Our question is which of 11 crystals that contain arsenic has a maximum zone-centre phonon frequency without LO shift of 154 cm⁻¹, allowing a tolerance of 20 cm⁻¹. We calculate the maximum zone-centre phonon frequency without LO shift with MACE-MPA-0 in MACE, one candidate after another.

The table below lists the bulk modulus of all candidates, taken from calculations done earlier.

| candidate | structure | bulk modulus (GPa) |
|---|---|---|
| AlGaInAs3 | Imm2 | 62.12 |
| La3Pd3As4 | I-43d | 69.17 |
| Al3In3As4N2 | P3m1 | 72.67 |
| Al4SbAs2P | Pmm2 | 76.37 |
| AlIn2As2P | Imm2 | 66.95 |
| Ga4Sb2AsP | Cm | 55.52 |
| Ba2ZnBiAs | Ima2 | 31.70 |
| Al4GaAsP4 | Cm | 91.58 |
| AlGa2BAs4 | Pm | 69.86 |
| Al3In3As2N4 | P3m1 | 100.40 |
| B4SbAsP2 | Pmm2 | 157.62 |

For crystals that contain arsenic, earlier results suggest that a higher bulk modulus usually goes together with a higher maximum zone-centre phonon frequency without LO shift. This gives us a useful hint about which candidate to try next. For B4SbAsP2, the first candidate, the result is 553 cm⁻¹. To bring the value down toward the target, we pick a crystal with a lower bulk modulus, namely Al4SbAs2P with 76.37 GPa. It yields 383 cm⁻¹. Since the result is too high, the next candidate should have a lower bulk modulus. Ba2ZnBiAs, at 31.70 GPa, gives 156 cm⁻¹. That is close enough to 154 cm⁻¹, which makes this crystal the one we wanted. We needed three runs to find it.